Which pressure gives BaClF (half-Heusler) a density of 4.552 g/cm³, within 0.030 g/cm³? Each run is an LDA calculation in SIESTA 5.4.2. The available settings are 0, 2, 4 and 8 GPa, and no runs can be made at other values.

Starting at 0 GPa, the result is 4.253 g/cm³. The value so far is too low. Since pressure raises the density, the next setting is 2 GPa, which gives 4.419 g/cm³.

Drawing a straight line through the last two results gives about 3.6 GPa. 4 GPa is the nearest setting and yields 4.559 g/cm³. This meets the target within the tolerance, and no further runs are needed.